Among crystals that contain tungsten, a crystal with the right maximum zone-centre phonon frequency without LO shift

Calculations with SevenNet-0+D3(BJ) in SevenNet 0.13.0, one candidate at a time, are used to find which of 9 crystals that contain tungsten has a maximum zone-centre phonon frequency without LO shift of 226.3 cm⁻¹, allowing 8.0 cm⁻¹.

Earlier calculations already provide the mean nearest-neighbour distance of each candidate, listed in the table below.

| candidate | structure | mean nearest-neighbour distance (Å) |
|---|---|---|
| W2Te2SeS | P3m1 | 2.57 |
| WMo3S8 | Pmm2 | 2.40 |
| WMo3Se2S6 | Imm2 | 2.43 |
| W4Te3S5 | P3m1 | 2.52 |
| WTeSe | P-3m1 | 2.61 |
| WMoSe4 | P-6m2 | 2.54 |
| HfWO5 | Pmn2_1 | 1.91 |
| W4Te3S5 | Pm | 2.49 |
| WMoTe4 | Cm | 2.72 |

Earlier results for crystals that contain tungsten offer a useful guide: among them, a larger mean nearest-neighbour distance mostly goes with a lower maximum zone-centre phonon frequency without LO shift. That pattern shapes the choice of which candidate to try.

The first candidate is HfWO5, and its maximum zone-centre phonon frequency without LO shift comes out at 945.5 cm⁻¹.

Being too high, the result points towards a larger mean nearest-neighbour distance, so WTeSe is tried next. Its mean nearest-neighbour distance is 2.61 Å, and it yields 239.7 cm⁻¹.

Since the value is above the target, the search moves to a crystal with a larger mean nearest-neighbour distance, namely WMoTe4 (2.72 Å), which gives 225.6 cm⁻¹.

This result is close enough to the target of 226.3 cm⁻¹, which makes this crystal the one sought.